Estimated Vickers hardness among crystals that contain arsenic

Question: which of 11 crystals that contain arsenic has an estimated Vickers hardness of 5.8 GPa, within 0.1 GPa? The estimated Vickers hardness is calculated with PET-OMat-S+D3(BJ) in UPET, one candidate at a time. Below is the mean nearest-neighbour distance for each candidate, taken from earlier calculations.

```
candidate	mean nearest-neighbour distance (Å)
Ga4Sb2AsP (P-4m2)	2.498
Al7Sb3As4 (R3m)	2.507
Al3AsP2 (Imm2)	2.373
B4Sb2AsP (I-42m)	2.064
Ga2InAs3 (P3m1)	2.488
Al2GaInSbAsP2 (Cm)	2.457
In5AsP4 (I-4)	2.561
AlGa4As3P2 (R3m)	2.396
AlAs (Pa-3)	2.430
AlGa2In3As6 (P1)	2.502
GaIn5As6 (Cm)	2.569
```

For crystals that contain arsenic, a larger mean nearest-neighbour distance mostly goes with a lower estimated Vickers hardness. We use this to pick the next candidate.

The search begins with Al3AsP2, whose estimated Vickers hardness is 6.6 GPa. Too high. Next comes a crystal with a larger mean nearest-neighbour distance, AlGa4As3P2 (2.396 Å). Result: 6.4 GPa. The result is above the target. So the next pick is AlAs, with a larger mean nearest-neighbour distance of 2.430 Å. It gives 5.8 GPa. That is close enough to 5.8 GPa. This crystal is the answer.